Among 14 crystals that contain gold, I look for one with a Young's modulus of 98 GPa, within 2 GPa, calculating one candidate at a time with EAM in LAMMPS 22 Jul 2025.

Here is the mean nearest-neighbour distance for each candidate, as known from earlier calculations.

```
candidate           mean nearest-neighbour distance (Å)
Au3Pd2 (C2/m)                                     2.818
Au4Pd (C2/m)                                      2.842
Ni5Au2 (C2/m)                                     2.586
AuPd3Pt (Pmmn)                                    2.744
Ag2Au5 (R-3m)                                     2.868
Fe6AuPt (P4/mmm)                                  2.578
Au6Pt6WMo3 (I4mm)                                 2.798
AgAuPt2 (P2/m)                                    2.784
Ni3Au (Pmmm)                                      2.532
AuPd3 (Cmmm)                                      2.784
AlAu3 (Cu3Au type)                                2.884
Au6Pt6W3Mo (I4mm)                                 2.809
Ag3Au5 (I4/mmm)                                   2.855
FeNi2Au (R-3m)                                    2.548
```

The choice follows a trend from earlier results for crystals that contain gold: a larger mean nearest-neighbour distance mostly comes with a lower Young's modulus. AuPd3 goes first, at 115 GPa. Since the result lies above the target, I pick AlAu3, whose mean nearest-neighbour distance is larger at 2.884 Å. It gives 74 GPa. From the last two results, a straight line gives about 2.825 Å for the mean nearest-neighbour distance. I take Au3Pd2 (2.818 Å), the nearest candidate left, and get 98 GPa. This meets the target 98 GPa within the tolerance, and the search ends with this crystal.